Our goal was a density of 4.17 g/cm³, within 0.07 g/cm³, for CsAsF6 (R-3). The question was which share of As replaced by Bi gave this, and we found out by calculation with r2SCAN in VASP. We could only run calculations at 0, 33.3, 66.7 and 100 %, so we limited the search to these settings.

Our first run was at 0 %. It gave 4.01 g/cm³.
We had started at one end of the range, and the result there was already too low. Because no setting lay further out on that side, the search could only continue in the other direction. The next run used 33.3 % and returned 4.37 g/cm³.
The search ended without a setting that worked. The target of 4.17 g/cm³ lay between the results for 0 % and 33.3 %, which were neighbours among the available settings, but neither result was within the tolerance. The closer one was 0 %, with 4.01 g/cm³. A straight line between the two results reached the target at about 15 %.